This search addresses the pressure at which ZnO (wurtzite) attains a mean nearest-neighbour distance of 1.9539 Å (tolerance 0.0030 Å), using UPET at the PET-OMat-S level. No settings other than 0, 4, 8 and 12 GPa were available for the calculations.

An initial run at 4 GPa yields 1.9837 Å. The current value was too high. Given that pressure usually brings the atoms closer together, a run at 12 GPa was carried out, and 1.9518 Å was found. With this value, the target of 1.9539 Å is reached within the tolerance after two runs, and the search was stopped.